### Finding the strain along [110] under uniaxial stress at which GaAs (zinc blende) attains a target lattice thermal conductivity at 300 K

The question here is at which strain along [110] under uniaxial stress the lattice thermal conductivity at 300 K of GaAs (zinc blende) reaches 30.70 W/(m K), within 0.20 W/(m K). I answered it with PET-OMat-S calculations in UPET. I could run the calculations only at the following settings: -2.4, -1.2, 0, +1.2 and +2.4 %.

The first run, at 0 %, gave 31.44 W/(m K). The value was too high. Since one run alone does not indicate the direction, a second run followed at +2.4 %, giving 29.60 W/(m K). From a straight line through the previous two runs, I estimated about +1.0 %. The nearest setting available was +1.2 %, where the value came out as 30.79 W/(m K). With this value inside the tolerance, I ended the search, having made three runs.